For W3MoSe5S3 (P3m1), we search for the strain along [11-20] under uniaxial stress at which the minimum direct gap equals 2.091 eV within 0.008 eV. All runs use HSE06@PBE in GPAW. All structures were relaxed with PBE+D3(BJ) before these calculations. Only -3, -2, -1 and 0 % are available as settings for the runs.

The search begins at 0 %, which gives 1.941 eV. Since the first run sits at the end of the range and falls short, the next step goes the only way left. We try -1 % and obtain 1.991 eV. A linear estimate puts the target at about -3.0 %. The closest available setting is -3 %, which yields 2.093 eV. The result meets the target 2.091 eV within the tolerance, and we stop here after three runs.